Which of 10 crystals with the half-Heusler structure has a density of states near the Fermi level of 1.05 states/eV per atom, within 0.03 states/eV per atom? Candidates were calculated one at a time using MS2 in GPAW. The crystal structures had been relaxed with PBEsol beforehand.

The table below gives the known mean atomic mass for every candidate.

| candidate | mean atomic mass (u) |
|---|---|
| VNiSi | 45.91 |
| NbNiSi | 59.89 |
| TaNiSi | 89.24 |
| CdHgSb | 144.92 |
| CdAuSb | 143.71 |
| CdAgSb | 114.01 |
| CoMoSi | 60.99 |
| IrMoSi | 105.42 |
| CdCuSb | 99.24 |
| TiNiSb | 76.11 |

The choice was guided by earlier results for crystals with the half-Heusler structure, among which a higher mean atomic mass mostly went with a lower density of states near the Fermi level.

The search started with CdHgSb, which gave 0.51 states/eV per atom. The value was below the target. TaNiSi followed, with a lower mean atomic mass of 89.24 u, and yielded 0.69 states/eV per atom. To bring the value up, a lower mean atomic mass was needed. VNiSi, at 45.91 u, was calculated and returned 1.07 states/eV per atom. The requirement was met, and no further crystals were examined.